Among 15 crystals of four elements, we seek a crystal whose effective electron mass equals 1.404 mₑ to within 0.050 mₑ. Candidates are calculated one after the other with PBEsol, using VASP.

Values of the band gap are available for every candidate from prior calculations. They are given in the table.

```json
[
  {"candidate": "Cs2NaSbCl6", "structure": "Fm-3m", "band gap (eV)": 2.967},
  {"candidate": "ZrSn2PbO8", "structure": "Cmm2", "band gap (eV)": 1.091},
  {"candidate": "Zn3CdHg2S6", "structure": "Cm", "band gap (eV)": 0.713},
  {"candidate": "Hf2SiSnO8", "structure": "I-4m2", "band gap (eV)": 3.469},
  {"candidate": "La4Zr2HfO12", "structure": "R-3", "band gap (eV)": 4.060},
  {"candidate": "Mg2Al3InO8", "structure": "R-3m", "band gap (eV)": 3.466},
  {"candidate": "Mg4Hg2SeS5", "structure": "P3m1", "band gap (eV)": 0.385},
  {"candidate": "Zn6AsP2Br3", "structure": "P2", "band gap (eV)": 0.410},
  {"candidate": "K3Cr2AgO8", "structure": "P-3m1", "band gap (eV)": 2.096},
  {"candidate": "BaZrAl2O6", "structure": "P2_1/m", "band gap (eV)": 2.235},
  {"candidate": "Sc2Ga3InN6", "structure": "P-3m1", "band gap (eV)": 1.375},
  {"candidate": "AlIn2As2P", "structure": "I-4m2", "band gap (eV)": 0.596},
  {"candidate": "Sc3In2BN6", "structure": "P3m1", "band gap (eV)": 0.600},
  {"candidate": "Rb4Al3GaO8", "structure": "P-4m2", "band gap (eV)": 3.169},
  {"candidate": "NaLaSO", "structure": "P4/nmm", "band gap (eV)": 3.157}
]
```

In earlier results for crystals of four elements, the band gap and the effective electron mass mostly rise together, a larger band gap corresponding to a larger effective electron mass. This trend directs the search. The first candidate is Cs2NaSbCl6, whose effective electron mass comes out as 0.547 mₑ. The value lies below the target. Choosing a larger band gap, the next candidate is La4Zr2HfO12 at 4.060 eV, giving 1.387 mₑ. This crystal is therefore the one sought, and the search ends.